## Finding the pressure at which H4C8N (P-1) reaches a set lattice parameter a

I want the pressure that brings the lattice parameter a of H4C8N (P-1) to 3.58 Å, within 0.01 Å, and I find it through PET-MAD-S 1.6+D3(BJ) calculations in UPET 0.3.1. Runs are possible at 0, 0.5, 1, 1.5 and 2 GPa, and at no settings outside this list.

The first run, at 0 GPa, gives 3.87 Å. At this point the result was too high. It is known that pressure usually shortens the lattice parameters, so the next run used 1 GPa and gave 3.68 Å. The straight line through the last two results crosses the target at about 1.53 GPa. At the nearest setting, 1.5 GPa, I get 3.63 Å. Drawing a straight line through the last two points, I expect the target at about 2.00 GPa. The run at 2 GPa, the nearest setting, gives 3.58 Å. The search is complete after four runs, as the result falls within the tolerance.